For PbI2 (single layer), the biaxial strain in its plane is sought at which the ionisation energy equals 6.722 eV within a tolerance of 0.005 eV. The ionisation energy is calculated with r2SCAN using GPAW. Calculations are available only at -1, -0.5, 0, +0.5 and +1 %.

The first run, at 0 %, gives 6.688 eV. This is below the target. As a single run does not show which direction to take, a second run is made at −0.5 %. It gives 6.662 eV. A straight line through the two most recent results suggests the target near +0.65 %. The closest available setting is at +0.5 %, and there the value is 6.713 eV. The last step moved the value in the right direction but not far enough. The next run is at +1 %, further along, and gives 6.737 eV. The results for +0.5 % and +1 %, two neighbouring settings, enclose the target of 6.722 eV, and no setting between them is available. Neither result is within the tolerance. The closer one is +0.5 %, with 6.713 eV, and a straight-line estimate reaches the target at about +0.69 %.

The table below summarises every run described above, in the sequence in which it was performed.

```
strain (%)  ionisation energy (eV)
0                            6.688
−0.5                         6.662
0.5                          6.713
1                            6.737
```